The question is: what biaxial strain in the (001) plane brings the mean nearest-neighbour distance of RuSi (CsCl type) to 2.5017 Å, to within 0.0020 Å? The calculations use PBEsol in GPAW. For this question, the set of allowed settings is fixed: -2, -1, 0, +1 and +2 %.

The first run, at +1 %, gives 2.5366 Å. The next run uses 0 % and gives 2.5243 Å. This choice follows from two facts: the value so far is too high, and stretching a crystal usually moves its atoms apart.

A straight line through the last two runs reaches the target at about −1.8 %. The nearest available setting is −2 %, and it gives 2.5016 Å. The result meets the target of 2.5017 Å within the tolerance. The search stops here.